Here the task is to pick, out of 12 crystals that contain gallium, one whose band gap is 0.87 eV, within 0.20 eV. Each candidate is run separately with PBE0 in the unnamed plane-wave code. For the structures themselves, a prior relaxation with PBE was used. The mean atomic mass is already known for every candidate, as listed below.

| candidate | structure | mean atomic mass (u) |
|---|---|---|
| Ga6SbAs2P3 | C2 | 65.2 |
| Lu3ScAl2Ga2O12 | R3 | 47.8 |
| Al3Ga2BN6 | Cm | 26.3 |
| Zn6Al3GaO12 | Cm | 33.4 |
| Al2Ga3Sb5 | R3m | 87.2 |
| ScAl3Ga2N6 | C2/m | 29.1 |
| Ga4SbAsP2 | R3m | 67.2 |
| Al2Ga3As5 | R3m | 63.8 |
| LuSc3Al2Ga2O12 | R3 | 34.8 |
| ScGa3O6 | R3 | 35.0 |
| AlGaIn2N4 | Cm | 47.8 |
| Al2Ga3P5 | R3m | 41.8 |

Going by earlier results for crystals that contain gallium, those with a higher mean atomic mass mostly have a smaller band gap. This guides which one to try.

1. For LuSc3Al2Ga2O12, the first candidate, the calculation gives 6.81 eV.
2. That is too high, so a crystal with a higher mean atomic mass comes next: Ga4SbAsP2, whose mean atomic mass is 67.2 u. It gives 0.83 eV.

This crystal matches 0.87 eV within tolerance, which ends the search.